We look for the thickness of a film with (001) faces that brings the work function of ZrSi2 (Cmcm) to 4.39 eV within 0.01 eV, using PBEsol in VASP 6.6.1. The set of possible settings consists of 3.7, 5.5, 7.3 and 9.1 Å and nothing in between.

At 5.5 Å, the first calculation yields 4.31 eV. The result lies below the target. To find the direction, we run at 7.3 Å, which yields 4.32 eV. Still short of the target, we step further to 9.1 Å, which returns 4.39 eV. This matches the target 4.39 eV within the tolerance, so no further run is needed. The search uses three runs.